# A target elastic constant C12 among crystals of space group I4/mmm

The task: find one of 12 crystals of space group I4/mmm whose elastic constant C12 is 249 GPa, within 10 GPa. We calculate candidates one by one with PET-OMat-S in UPET. For each candidate, earlier calculations provide the volume per atom. We list these values below.

| candidate | volume per atom (Å³) |
|---|---|
| Sc2TiS4Cl2 | 28.9 |
| HfAgGe | 18.4 |
| Na5Sr2Bi3 | 36.3 |
| Mg4CBr4 | 20.2 |
| Mn3Fe2 | 11.1 |
| Cs5Cd2As3 | 38.1 |
| Nb3V2N5 | 10.3 |
| FeCo2Ni | 11.1 |
| Sc5In2N7 | 12.0 |
| NbW4C5 | 10.7 |
| Na | 36.9 |
| Ta2NbC3 | 11.3 |

We draw on earlier results for crystals of space group I4/mmm. In these, a larger volume per atom mostly means a lower elastic constant C12. That steers the choice.

The search begins with Sc5In2N7, at an elastic constant C12 of 67 GPa. Below the target. Next comes NbW4C5, with a smaller volume per atom of 10.7 Å³. It gives 291 GPa. We need a lower value, so we move to a larger volume per atom. Ta2NbC3 has 11.3 Å³ and gives 246 GPa. This is within the tolerance of the target, and the search stops after three runs.